Which pressure gives La (hcp) a mean nearest-neighbour distance of 3.58 Å? The tolerance is 0.01 Å. Runs with r2SCAN in VASP settle this. Each run must use one of the settings 0, 2, 4 and 8 GPa.

The search starts at 0 GPa. The value there is 3.72 Å. The value so far is too high. It is known that pressure usually brings the atoms closer together. The next setting is chosen on the side this points to. That setting is 2 GPa. It gives 3.64 Å.

Drawing a straight line through the last two results gives about 3.5 GPa. The closest setting available is 4 GPa. It yields 3.57 Å. This value counts as a match for the target of 3.58 Å. The search ends here.